Controlling the mean nearest-neighbour distance of Sn4SeS3 (Cmmm) through the biaxial strain in the (001) plane

We searched for the biaxial strain in the (001) plane that brought the mean nearest-neighbour distance of Sn4SeS3 (Cmmm) to 2.8723 Å, within 0.0009 Å, using LDA calculations performed with CP2K. The grid of settings comprised 0, +0.75, +1.5 and +2.25 % only.

A first calculation was made at +1.5 % and gave 2.8696 Å. The run so far had given a value that was too low. The next setting, +2.25 %, was taken on the side indicated because stretching a crystal usually moves its atoms apart. It yielded 2.8728 Å. The result met the target of 2.8723 Å within the tolerance, so no further runs were made.